The aim of this search is to find the thickness of a film with (001) faces at which the band gap of KF (rock salt) reaches 7.750 eV, within 0.006 eV. Each run is a PBE0@PBE calculation in GPAW 26.7.0. The calculations start from structures that were relaxed earlier with PBE. Only the settings 5.4, 8.1, 10.8 and 13.5 Å can be computed.

A first run is made at 13.5 Å. It gives 7.778 eV.

With the first run at the edge of the available settings already too high, the search can only continue in one direction. It proceeds to 8.1 Å, where the result is 7.753 eV.

This result is within the tolerance, so the search ends here.